Goal: find the strain along [001] under uniaxial stress at which BaCu2O2 (I4_1/amd) has a minimum direct gap of 3.161 eV, within 0.020 eV. We use B3PW91 calculations in VASP 6.6.1. The crystal structures were relaxed with HSE06 before these calculations. Values are available at 0, +1, +2 and +3 %. Other settings have no entries.

The first run, at +3 %, gives 3.357 eV. The first result, from an end setting, was too high. Settings on one side are all that is left. We try +2 % next. The result is 3.255 eV. Drawing a straight line through the last two results puts the target near +1.1 %. The closest setting we can use is +1 %. The result is 3.150 eV. The result is within the tolerance, so no further run is needed.